For GaN (P4_2/mnm), the share of Ga replaced by Al is varied until the maximum zone-centre vibration frequency is within 4.00 cm⁻¹ of 778.21 cm⁻¹. The runs use HSE06 in the unnamed plane-wave code. No runs can be made at settings other than 0, 25, 50, 75 and 100 %.

Starting at 0 %, the result is 764.28 cm⁻¹.

Starting from an extreme setting gave a value that is too low. That leaves settings on one side only, and the next run, with 50 %, gives 798.27 cm⁻¹.

The last two runs define a straight line that meets the target at about 20 %. Running at the nearest available setting, 25 %, gives 780.29 cm⁻¹.

This is within the tolerance, and the search ends here.